The question is which of 16 crystals of space group C2 reaches a longitudinal speed of sound of 3.20 km/s, with a tolerance of 0.10 km/s. Candidates are calculated individually with SevenNet-l3i5 in SevenNet 0.13.0. The volume per atom of each candidate is known from earlier calculations and is listed below.

| candidate | volume per atom (Å³) |
|---|---|
| Ga3In2N5 | 13.377 |
| HfSi2Ge2Sn3O16 | 10.417 |
| LuYSi2O7 | 13.040 |
| Lu2TaNbO8 | 12.062 |
| SiSn3O8 | 13.387 |
| HfSn3Se2S6 | 25.117 |
| TiNbSi3Ge | 14.887 |
| PtSn3Se2S6 | 24.175 |
| MgZn3Ge4O12 | 12.311 |
| TiGe2O6 | 16.348 |
| LuYGe2O7 | 14.100 |
| NaLiTaNbO6 | 13.479 |
| Au2AsPO8 | 15.884 |
| AlGa3Ag4Te8 | 31.694 |
| AlGa3Ag4Se8 | 25.747 |
| YScTi2O7 | 14.229 |

The candidates are crystals of space group C2. For such crystals of space group C2, earlier results link a larger volume per atom with a lower longitudinal speed of sound in most cases. The choice relies on this link.

1. For the first candidate, TiGe2O6, the longitudinal speed of sound comes out as 3.74 km/s.
2. The value exceeds the target, so the search moves to a larger volume per atom. PtSn3Se2S6, at 24.175 Å³, gives 3.35 km/s.
3. Fitting a straight line to the last two points gives a target volume per atom near 27.185 Å³. AlGa3Ag4Se8, with 25.747 Å³, is the nearest candidate left and gives 3.67 km/s.
4. Against the trend, AlGa3Ag4Se8 moves the result away from the target. The search continues, with volume per atom treated as a guide rather than a rule. Since the value is above the target, a crystal with a larger volume per atom is chosen next. This is AlGa3Ag4Te8 (31.694 Å³), which gives 3.20 km/s.

This is within the tolerance. The search ends after four runs with this crystal.